### Target transverse speed of sound search across crystals of space group P6_3/mmc

Task: among 11 crystals of space group P6_3/mmc, locate one whose transverse speed of sound lies within 0.080 km/s of 2.862 km/s. Each candidate gets its own PET-OMAD-S calculation in UPET. Known beforehand for all candidates, the mean atomic mass is:

| candidate | mean atomic mass (u) |
|---|---|
| AlInS3 | 47.6 |
| Ti3GaC2 | 39.6 |
| K3As | 48.1 |
| SrAgP | 75.5 |
| SrAl2P2 | 40.7 |
| Ge | 72.6 |
| AlInO3 | 38.0 |
| Li2CuSb | 49.8 |
| AlInSe3 | 75.7 |
| LiGaC | 29.6 |
| MgGa2P2 | 45.1 |

The choice follows a trend from earlier results: in crystals of space group P6_3/mmc, the mean atomic mass and transverse speed of sound mostly move in opposite directions, so a higher mean atomic mass points to a lower transverse speed of sound.

1. Starting candidate MgGa2P2. Result: 3.215 km/s.
2. The result lies above the target. Next is Li2CuSb, whose mean atomic mass is higher (49.8 u), and it yields 2.506 km/s.
3. A straight line through the last two results puts the target at a mean atomic mass of about 47.4 u. Of the candidates left, AlInS3 comes nearest (47.6 u) and gives 2.796 km/s.

That settles it. This crystal is the one sought, found after three runs.